This section determines the biaxial strain in the (0001) plane at which the minimum direct gap of AlGaCu2O4 (P-3m1) reaches 2.65 eV, within 0.01 eV, using r2SCAN calculations in the unnamed code. Calculations are available only at the settings 0, +1, +2 and +3 %.

The opening run is made at +2 % and gives 2.55 eV. The result lies below the target. Since one run alone does not indicate the direction, a second run follows at +1 %, giving 2.60 eV. By a linear estimate through the last two points, the target lies at about 0.0 %. The next run therefore uses 0 % and gives 2.65 eV. This value lies within the tolerance of the target, so the search stops here.